The strain along [100] under uniaxial stress at which the volume per atom of Zn6TeS5 (Cm) reaches 21.578 Å³, within 0.020 Å³, is sought by calculations with Stillinger-Weber in LAMMPS. Only the settings -2, -1, 0, +1 and +2 % are available for runs.

A first run is made at +1 % and gives 21.504 Å³. The value obtained so far is too low. Since stretching a crystal usually gives it more volume, +2 % was run next, and 21.585 Å³ was obtained. This is within the tolerance, and the search ends after two runs.